The share of Te replaced by S is sought at which Bi2Te2Se (P2/m) has a mean nearest-neighbour distance of 2.8349 Å, to within 0.0090 Å. The mean nearest-neighbour distance is calculated with MACE-MPA-0+D3(BJ) using MACE. Runs can be performed at 0, 25, 50, 75 and 100 %, and at no other setting.

At 25 %, the first run yields 2.9279 Å.

Being too high, and with the direction not yet known from one run, the result calls for a second run at 75 %. This gives 2.8323 Å. This lies within the tolerance of the target value, and the search ends here.